We search 11 crystals that contain cadmium for a crystal whose formation energy is -0.465 eV/atom to within 0.060 eV/atom. Each candidate is calculated separately with SevenNet-l3i5+D3(BJ), using SevenNet 0.13.0. Earlier calculations provide the volume per atom of all candidates, listed here.

```
candidate    structure  volume per atom (Å³)
ZnCd3Te4            Cm                33.141
ZnCd3Te2Se2       P3m1                30.073
Zn4Cd3Se3S4        R3m                23.228
Cd2BrCl3          Fmm2                29.798
BaCdAsF         P4/nmm                23.236
CdSnO3             R32                13.267
NaCdBO3           C2/c                11.869
InCdAgSe3           Cc                28.131
Mg3CdO4          P-43m                13.044
ZnCdSe2            R3m                25.628
Na6CdBr8         Fm-3m                27.129
```

Among crystals that contain cadmium, a larger volume per atom has mostly gone with a higher formation energy in earlier results. This guides which candidate to try next. Na6CdBr8 is the first candidate. Its result is -1.647 eV/atom. The result lies below the target, so we pick ZnCd3Te4, whose volume per atom of 33.141 Å³ is larger. Its result is -0.358 eV/atom. Because the last result is too high, the next choice is ZnCd3Te2Se2, a crystal with a smaller volume per atom (30.073 Å³). It gives -0.452 eV/atom. This crystal therefore meets the target of -0.465 eV/atom, and the search is complete.